Which biaxial strain in the (110) plane gives ThAl2Au2 (P4/nmm) an in-plane stress of -2.446 GPa, within 0.300 GPa? To find out, we calculate the in-plane stress with PET-OMat-S in UPET 0.3.1 at several settings. We can carry out runs at -1.5, -0.75, +0.75 and +1.5 % and at no other settings.

The search opens with a run at +1.5 %, which gives 2.493 GPa. So far the value is too high. Physics gives a clear hint here: more stretching needs more tensile stress. Following that hint, we move to -0.75 % and obtain -1.274 GPa. A linear estimate from the last two runs puts the target near -1.45 %. The nearest setting we can use is -1.5 %, and it gives -2.591 GPa. The search is finished, since this value is close enough to -2.446 GPa. It took three runs.